Using RPBE in VASP 6.6.1, we go through 10 crystals that contain strontium one at a time, looking for a density of 4.5 g/cm³ within 0.1 g/cm³.

The mean atomic mass is already known for every candidate, as listed below.

```
candidate,structure,mean atomic mass (u)
BaSrTi2O6,Fm-3m,41.7
SrB2,P6/mmm,36.4
SrFeCO2,P4/mmm,37.5
BaSrHf2O6,Fm-3m,67.8
BaSrZrHfO6,F-43m,59.1
SrTiAl2O6,I-42m,28.5
SrSi2,P6/mmm,47.9
SrTi2PbO6,Fm-3m,48.7
SrNi2As2,I4/mmm,71.0
BaSrZr2O6,Pmm2,50.3
```

We can use a trend from earlier results. For crystals that contain strontium, the density is mostly higher where the mean atomic mass is higher.

Starting with SrTi2PbO6, we get 6.4 g/cm³. Above the target, so we choose SrTiAl2O6, whose mean atomic mass of 28.5 u is lower, and obtain 4.5 g/cm³. This crystal meets the target, and we stop after two runs.